The task was to find the biaxial strain in the (001) plane at which the minimum direct gap of C (diamond) reached 6.85 eV, within 0.01 eV. This was answered with calculations using HSE06@PBE in GPAW. Structural relaxation had been carried out earlier with PBEsol, and the relaxed structures were used as given. Only the settings -2.25, -1.5, -0.75 and 0 % were accessible to the calculations.

The first run, at 0 %, gave 6.95 eV. The first result, obtained at the end of the available range, was too high. Only one direction was left to search, and -0.75 % was tried next. It gave 6.90 eV. A straight line through the last two runs reached the target at about -1.50 %. The nearest available setting was -1.5 %, which gave 6.85 eV. With this result inside the tolerance, the search was complete after three runs.